This search goes through 9 crystals of four elements to find a mean nearest-neighbour distance of 1.912 Å, within 0.030 Å. One candidate is calculated at a time, using r2SCAN in VASP. For each candidate, the mean atomic mass is already available:

```
candidate,structure,mean atomic mass (u)
HfSi2GeO8,C2/m,36.3
YScInN3,C2/m,48.5
YSc2Ga3N6,Cm,39.3
Hf3TiCN3,P4mm,79.7
Zn4Te2SeS,C2/m,78.5
LiMgAuSn,F-43m,86.7
SiSnPbC,Pmm2,91.5
Sc2AlBiO6,R3,42.2
HfZn4SnO8,P2/m,49.1
```

Among crystals of four elements, a higher mean atomic mass mostly goes with a larger mean nearest-neighbour distance, according to earlier results. The search uses this as a guide.

First comes LiMgAuSn, with a mean nearest-neighbour distance of 2.865 Å. The result is above the target. A crystal with a lower mean atomic mass is next, YSc2Ga3N6 at 39.3 u, and it gives 2.105 Å. The value lies above the target, so the next candidate needs a lower mean atomic mass. HfSi2GeO8, with 36.3 u, gives 1.822 Å. Given the rule of the search and the results of three runs, the wanted mean atomic mass should be between 36.3 u and 39.3 u. No candidate that has not yet been tried has a value in that span, so the search ends without a match. The best result was 1.822 Å, for HfSi2GeO8.